Finding the pressure that gives FeRuSb2O6 (C2/m) a set lattice parameter a

The task was to find the pressure that brought the lattice parameter a of FeRuSb2O6 (C2/m) to 5.7720 Å, within 0.0200 Å. Calculations were done with PET-OMat-S in UPET. The available runs covered 0, 5, 10 and 20 GPa and no other settings.

The search began at 0 GPa, with a result of 6.0257 Å.

10 GPa came next and gave 5.7797 Å. It was chosen because the value had been too high and pressure usually shortens the lattice parameters. This met the target of 5.7720 Å within the tolerance after two runs in total.